### Screening crystals of space group P-3m1 by Young's modulus

The task is to find, among 8 crystals of space group P-3m1, one with a Young's modulus of 284 GPa ± 10 GPa. Candidates are calculated one by one with PW91 in SIESTA. Earlier calculations give the mean nearest-neighbour distance for each candidate. They are listed below.

<table>
<tr><th>candidate</th><th>mean nearest-neighbour distance (Å)</th></tr>
<tr><td>Mg3P2</td><td>2.6171</td></tr>
<tr><td>Mg2CdSb2</td><td>2.9381</td></tr>
<tr><td>Sc2AlN3</td><td>2.1759</td></tr>
<tr><td>MgZn2N2</td><td>2.1105</td></tr>
<tr><td>MgHg2N2</td><td>2.3264</td></tr>
<tr><td>Sc2InN3</td><td>2.2732</td></tr>
<tr><td>KAgCl2</td><td>2.9179</td></tr>
<tr><td>Y2InN3</td><td>2.4146</td></tr>
</table>

For crystals of space group P-3m1, earlier results link mean nearest-neighbour distance and Young's modulus. A larger mean nearest-neighbour distance usually comes with a lower Young's modulus. The next candidate is chosen on this basis.

Y2InN3 goes first and gives 216 GPa. The value is too low. So the next pick is Sc2InN3, whose mean nearest-neighbour distance is smaller, at 2.2732 Å. It gives 282 GPa. Its value meets the target of 284 GPa. This is the crystal that was looked for.